### A target band gap among crystals of space group Ibam

Goal: among 14 crystals of space group Ibam, find one whose band gap is 4.31 eV within 0.10 eV. Method: PBE calculations in GPAW 26.7.0, one candidate after another.

Earlier calculations give the formation energy of each candidate, as listed below.

```
candidate,formation energy (eV/atom)
Na2ZnSe2,-0.94
Na2ZnS2,-1.00
ZnSnO3,-1.33
K2ZnTe2,-0.88
Ba2I2O,-2.28
Cs2CoS2,-0.78
MgSiO3,-2.72
Ca2ZnBi2,-0.64
Sr2ZnBi2,-0.70
Mg7GeN6,-0.58
ZnGeO3,-1.51
Na2ZnO2,-1.34
Sr2CdP2,-0.86
KAuTe5,-0.26
```

Earlier results for crystals of space group Ibam show that those with a higher formation energy mostly have a smaller band gap. This rule guides the choice of the next candidate.

1. First, KAuTe5 is calculated. The result is a band gap of 0.44 eV.
2. The value is short of the target, so a crystal with a lower formation energy comes next. For Ba2I2O, with -2.28 eV/atom, the result is 3.09 eV.
3. The result is below the target. The next choice is a crystal with a lower formation energy: MgSiO3, at -2.72 eV/atom. It gives 4.38 eV.

The result lies within the tolerance around the target, which makes this crystal the answer to the search.